This entry follows a search through 11 films with (100) faces for a work function of 4.743 eV, within 0.030 eV. Each candidate is calculated in turn with PBE, using VASP. Earlier calculations give the mean nearest-neighbour distance of each candidate, listed below.

| candidate | crystal structure | film | mean nearest-neighbour distance (Å) |
|---|---|---|---|
| LaIrSi3(100) | I4mm | 8.6 Å | 2.53 |
| CoRuSi2(100) | P2_1 | 4.6 Å | 2.33 |
| Ag(100) | C2/m | 7.3 Å | 2.86 |
| AlSb(100) | I-4m2 | 5.5 Å | 2.91 |
| In5Bi3P2(100) | – | 12 Å, P at the surface | 2.84 |
| Ni2Pt(100) | Immm | 4.0 Å | 2.45 |
| Cu2Sb(100) | P4/nmm | 10.1 Å | 2.57 |
| CuAgAuPt3(100) | – | 9 Å, Ag at the surface | 2.69 |
| Pt2Si(100) | I4/mmm | 6.0 Å | 2.44 |
| TiIrSi2(100) | Pmn2_1 | 7.9 Å | 2.45 |
| PdSn(100) | – | 9 Å, Sn at the surface | 2.71 |

Earlier results for films with (100) faces show that those with a larger mean nearest-neighbour distance mostly have a smaller work function. This helps decide which candidate to try next.

We start with PdSn(100), which gives 4.260 eV. Since that is too low, we pick Pt2Si(100), whose mean nearest-neighbour distance is smaller at 2.44 Å. Its result is 5.030 eV. A linear estimate from the last two results points to a mean nearest-neighbour distance of about 2.54 Å. The closest remaining candidate is LaIrSi3(100), at 2.53 Å, and it gives 4.030 eV. Too low. We move to a smaller mean nearest-neighbour distance and try Ni2Pt(100) (2.45 Å), which gives 4.762 eV. This crystal is the one we were after, and the search ends.